**Selecting films with (110) faces by their band gap: a worked example**

This search goes through 14 films with (110) faces to find one with a band gap of 3.683 eV, within 0.100 eV. Candidates are calculated one by one with r2SCAN, using the unnamed code.

Earlier calculations give the mean nearest-neighbour distance of each candidate, as listed below.

```json
[
  {"candidate": "SnO2(110)", "crystal structure": "Pbcn", "film": "3.7 Å", "mean nearest-neighbour distance (Å)": 1.970},
  {"candidate": "TiO2(110)", "crystal structure": "C2/m", "film": "3.6 Å", "mean nearest-neighbour distance (Å)": 1.810},
  {"candidate": "HgTe(110)", "crystal structure": "zinc blende", "film": "6.9 Å", "mean nearest-neighbour distance (Å)": 2.795},
  {"candidate": "PdPt2(110)", "crystal structure": "I4/mmm", "film": "5.9 Å", "mean nearest-neighbour distance (Å)": 2.725},
  {"candidate": "LiGe2N3(110)", "crystal structure": "Cmc2_1", "film": "14.3 Å", "mean nearest-neighbour distance (Å)": 1.842},
  {"candidate": "SiS2(110)", "crystal structure": "I-42d", "film": "7.8 Å", "mean nearest-neighbour distance (Å)": 2.064},
  {"candidate": "Ac(110)", "crystal structure": "fcc", "film": "11.7 Å", "mean nearest-neighbour distance (Å)": 3.897},
  {"candidate": "LiAg(110)", "crystal structure": "CsCl type", "film": "4.4 Å", "mean nearest-neighbour distance (Å)": 2.771},
  {"candidate": "Mg2V2O7(110)", "crystal structure": "C2/m", "film": "10.1 Å", "mean nearest-neighbour distance (Å)": 1.765},
  {"candidate": "MgZnTe2(110)", "crystal structure": "I-42d", "film": "6.7 Å", "mean nearest-neighbour distance (Å)": 2.632},
  {"candidate": "GaIn(110)", "crystal structure": "CsCl type", "film": "12.5 Å", "mean nearest-neighbour distance (Å)": 3.042},
  {"candidate": "SrCaTe2(110)", "crystal structure": "P4/mmm", "film": "12.9 Å", "mean nearest-neighbour distance (Å)": 3.215},
  {"candidate": "Al4GaCo5(110)", "crystal structure": "P4/mmm", "film": "8.0 Å", "mean nearest-neighbour distance (Å)": 2.409},
  {"candidate": "BeSe(110)", "crystal structure": "zinc blende", "film": "9.2 Å", "mean nearest-neighbour distance (Å)": 2.189}
]
```

For films with (110) faces, earlier results give a useful rule: when the mean nearest-neighbour distance is larger, the band gap is mostly smaller. The choice below follows this rule.

Starting with SiS2(110), we obtain 2.726 eV. The result is below the target. The next choice is a crystal with a smaller mean nearest-neighbour distance: TiO2(110), at 1.810 Å. It gives 3.648 eV. This result is within the tolerance, so this is the crystal being sought.